Runs with SevenNet-0 in SevenNet search for the biaxial strain in the (0001) plane that brings the volume per atom of VCrMo2N4 (P-3m1) to 8.87 Å³, within 0.03 Å³. Runs are possible only at -3.6, -2.4, -1.2 and 0 %.

Starting at 0 % yields 9.38 Å³. Because stretching a crystal usually gives it more volume, a value that is too high calls for a move toward −1.2 %. There the result is 9.21 Å³. A straight line through the last two runs reaches the target near −3.6 %. The nearest available setting is −3.6 %, which gives 8.87 Å³. That is within the tolerance of the target, so the search ends.